**Searching among crystals that contain palladium for a chosen formation energy**

Which of 12 crystals that contain palladium reaches a formation energy of 0.83 eV/atom, within 0.03 eV/atom? We compute candidates one by one using PBE in the unnamed code. The volumes per atom of the candidates come from earlier calculations and are listed below.

```
candidate,volume per atom (Å³)
SrPd2Ge2 (I4/mmm),20.452
Ni2PdSn (Heusler),14.215
TiPdRu2Si2 (P-6m2),14.092
Ni3Pd (Fm-3m),12.236
ScZn2AuPd4 (R-3m),15.900
Li2Pd3SN8 (R-3m),10.857
PdPtRu3Si5 (P4mm),13.406
CuPdSi3Ge (R3m),16.337
Zr4Pd3PtSi2Ge2 (Pm),16.981
ZnPd (P4/mmm),14.431
Pd3PtSi2Ge2 (Pm),15.918
In2CoAu6Pd (P3m1),20.032
```

The choice follows a trend from earlier results: in crystals that contain palladium, the volume per atom and formation energy mostly move in opposite directions, so a larger volume per atom points to a lower formation energy.

Starting candidate Zr4Pd3PtSi2Ge2. Result: -1.00 eV/atom. The result lies below the target. Next is Li2Pd3SN8, whose volume per atom is smaller (10.857 Å³), and it yields 0.85 eV/atom. This is the crystal we want, and the search ends.